**A crystal with a given formation energy among crystals that contain lutetium**

This section looks for a formation energy of -2.195 eV/atom among 12 crystals that contain lutetium, with a tolerance of 0.100 eV/atom. Calculations use PBEsol in GPAW and are done one by one. The mean atomic mass of each candidate is already known. It is listed below.

```
candidate	structure	mean atomic mass (u)
LuInN2	P4/mmm	79.45
LuScS3	Pnma	63.22
LuNi2B2C	I4/mmm	54.33
LaLuAl2O6	Fm-3m	46.38
Lu2Al8Co	P4/mmm	56.79
Lu2Si2O7	Fd-3m	47.10
LuY3S3O3	Pm	58.59
LuY3Si6N8O6	Cm	34.09
LuCuSn	P6_3mc	119.08
LuAgSe2	P2_12_12_1	110.20
Lu2NbVO8	C2	51.81
Lu3TlC	Pm-3m	148.26
```

The choice is guided by earlier results for crystals that contain lutetium. In these, the formation energy is mostly higher where the mean atomic mass is higher. A first calculation on LuCuSn gives -0.599 eV/atom. This is too high. A crystal with a lower mean atomic mass is next: LuInN2, with 79.45 u. It gives -0.840 eV/atom. The value is above the target, so we pick a lower mean atomic mass. LuY3Si6N8O6 has 34.09 u and gives -2.143 eV/atom. This crystal matches the target. No further candidates are needed.